**Bismuth-doped crystals: search for a set change in volume per atom**

Calculations with PET-OMAD-S in UPET 0.3.1 were made for one candidate after another, to find among 12 bismuth-doped crystals one with a change in volume per atom of 1.6 % within 0.1 %.

The distance to the site's neighbours of each candidate was known from earlier calculations and is listed in the table below.

```
candidate   crystal structure                      defect  mean distance to neighbours (Å)
Si3Ge                      R3  Bi-doped, cell of 24 atoms                             2.67
CdSnSb2                   R3m  Bi-doped, cell of 28 atoms                             3.01
Ag                   P6_3/mmc  Bi-doped, cell of 48 atoms                             2.96
PbTe                NiAs type  Bi-doped, cell of 32 atoms                             3.19
ZnSiAs2                 I-42d  Bi-doped, cell of 32 atoms                             2.71
Si9Sn5                    R3m  Bi-doped, cell of 42 atoms                             2.74
MgSc2Se4             I4_1/amd  Bi-doped, cell of 28 atoms                             2.74
PdPtSiGe               P2_1/m  Bi-doped, cell of 32 atoms                             2.83
Ag3AsS4                Pmn2_1  Bi-doped, cell of 32 atoms                             2.51
Cu2ZnSnS4               I-42m  Bi-doped, cell of 32 atoms                             2.63
Si4GeSn3                P-43m  Bi-doped, cell of 32 atoms                             2.72
GeSn4Te4Se                 Cm  Bi-doped, cell of 30 atoms                             3.14
```

Among bismuth-doped crystals, a larger distance to the site's neighbours had mostly gone with a smaller change in volume per atom in earlier results, and the candidates were chosen accordingly.

Bi-doped CdSnSb2 was calculated first and gave 0.9 %. This was too low, so a crystal with a smaller distance to the site's neighbours came next: Bi-doped PdPtSiGe, with 2.83 Å. It gave 2.7 %. From the last two results, a straight line gave a distance to the site's neighbours of roughly 2.94 Å for the target. Bi-doped Ag, with 2.96 Å, was nearest among those left and gave 1.6 %. This crystal met the tolerance, and the search stopped after three runs.